### Pt (Pm-3m): reaching a set pressure by adjusting volume per atom

My target is a pressure of 18 GPa for Pt (Pm-3m), with a tolerance of 1 GPa. I vary the volume per atom and calculate each setting with revPBE in the unnamed plane-wave code. Runs are possible only at 16.885, 17.62, 18.354 and 19.088 Å³, so the answer has to come from these settings.

I started at 19.088 Å³, which gives -6 GPa. The value so far was too low. Since a smaller volume means a higher pressure, I moved to 17.62 Å³, on the side this points to, and obtained 8 GPa. The linear estimate from the last two runs is about 16.57 Å³. At 16.885 Å³, the nearest setting I can use, the result is 18 GPa. That is close enough to the target of 18 GPa, and the search ends here.